## How the density of GeO2 (rutile) depends on biaxial strain in the (100) plane: status of the search

The aim of this search is the biaxial strain in the (100) plane that brings the density of GeO2 (rutile) to 5.942 g/cm³ within 0.010 g/cm³. All runs use LDA in SIESTA 5.4.2. I have set up calculations at 0, +1.5, +3 and +4.5 % only. Settings between these values are not possible.

At 0 % I get 6.165 g/cm³. The value so far was too high. Since stretching a crystal usually lowers its density, I moved to +1.5 %, on the side this points to, and obtained 6.098 g/cm³.

Fitting a line to the last two runs puts the target at about +5.0 %, so I went to +4.5 % as the nearest setting. It gives 5.942 g/cm³. Since this is within the tolerance, no further runs were needed.